The aim is to find, among 10 crystals of space group P-3m1, one whose mean nearest-neighbour distance comes to 2.6951 Å, within 0.0300 Å. I ran PBEsol in VASP 6.6.1 for one candidate at a time.

The mean atomic mass of each candidate was already known. I list it below.

| candidate | mean atomic mass (u) |
|---|---|
| Mg2CrMoN4 | 32 |
| CaAl2Ga2 | 47 |
| Sc3Ni2Pt | 75 |
| MnFeTe2 | 91 |
| Ti4GaSn | 63 |
| BaSnP2O8 | 37 |
| Sc2O3 | 28 |
| TiVN2 | 32 |
| Co2RuSi6 | 43 |
| Al3GaCu4O8 | 33 |

The choice of candidates follows earlier results for crystals of space group P-3m1: there, those whose mean atomic mass is higher mostly have a mean nearest-neighbour distance that is larger as well. I calculated Ti4GaSn first. The result was 2.6636 Å. That is too low, so I moved to a crystal with a higher mean atomic mass: Sc3Ni2Pt, at 75 u. It gave 2.7106 Å. The value is close enough to 2.6951 Å, so this crystal is the one I wanted, found after two runs.